The volume per atom of Al2In3P5 (R3m) depends on the strain along [0001] under uniaxial stress. Which strain along [0001] under uniaxial stress gives 24.62 Å³, within 0.01 Å³? GFN1-xTB calculations in tblite are used to find out. Runs are available only at 0, +0.8, +1.6 and +2.4 %.

Starting at 0 % gives 24.44 Å³. The value so far is too low. Since stretching a crystal usually gives it more volume, the next setting is +0.8 %. It gives 24.53 Å³. By a straight line through the last two results, the target lies near +1.60 %. So the next run is at +1.6 %. It gives 24.62 Å³. This is within the tolerance. The search ends.

For reference, the table repeats all runs in the order they were carried out.

\begin{tabular}{lr}
\hline
strain (\%) & volume per atom (Å³) \\
\hline
0 & 24.44 \\
0.8 & 24.53 \\
1.6 & 24.62 \\
\hline
\end{tabular}